I look for the share of Nb replaced by Ta that gives NbP (I4_1md) a volume per atom of 16.08 Å³, within 0.01 Å³. Method: PBE, run in SIESTA. Runs are possible at 0, 25, 50, 75 and 100 % only.

I begin with 75 % and get 15.95 Å³.
The result is too low. With only one point I do not know which way to move, so I run 50 %: 15.99 Å³.
Still short of the target. I move further, to 25 %: 16.03 Å³.
The last step went the right way, only not far enough. At 0 % the result is 16.07 Å³.
That is within the tolerance, so I stop here.